We are looking for a crystal among 12 crystals of space group I-4 whose effective hole mass is 0.261 mₑ to within 0.060 mₑ. The effective hole mass is calculated for one candidate after another, using PBE in the unnamed plane-wave code. The following table gives, for each candidate, the minimum direct gap found in earlier calculations.

| candidate | minimum direct gap (eV) |
|---|---|
| Li2CdSiS4 | 3.26 |
| Li2CdSiSe4 | 2.40 |
| ZnHgSiSe4 | 1.29 |
| KIn2AgS4 | 1.04 |
| AlGaAg2Te4 | 0.57 |
| Mg2SiSnN4 | 2.32 |
| AlGaCu2S4 | 1.09 |
| Li2CdSiTe4 | 1.74 |
| ScPS4 | 1.61 |
| LiIn2CuS4 | 0.73 |
| AlGaAg2Se4 | 0.65 |
| AlGaAg2S4 | 1.39 |

To choose among the candidates, we relied on a trend seen in earlier results for crystals of space group I-4: a larger minimum direct gap mostly goes with a larger effective hole mass.

Our first choice is ZnHgSiSe4, with a calculated effective hole mass of 0.789 mₑ. Since we are above the target, we look for a smaller minimum direct gap. For AlGaAg2Te4 it is 0.57 eV, and the result is 0.160 mₑ. The last two results define a straight line, which meets the target at a minimum direct gap of about 0.69 eV. Of the remaining candidates, AlGaAg2Se4 with 0.65 eV is nearest to this, and it gives 0.238 mₑ. So this is the crystal that was sought, and the search ends at this point.